The task is to find the share of K replaced by Na at which K2BaSnO4 (C2/m) has a lattice parameter b of 6.20 Å, to within 0.03 Å. The lattice parameter b is calculated with PBEsol in VASP. Only the settings 0, 25, 50, 75 and 100 % are available for the runs, so the answer has to be one of these.

Starting at 100 %, we obtain 5.87 Å. Next comes 75 %, which gives 6.03 Å. It is chosen because the first run, made at the extreme setting, gave a value that was too low, so only settings on the opposite side are left to try. From a straight line through the two latest points, the target should be near 48 %. At 50 %, the nearest possible setting, we get 6.21 Å. With 6.21 Å at 50 %, the target is met. In all, three runs were needed.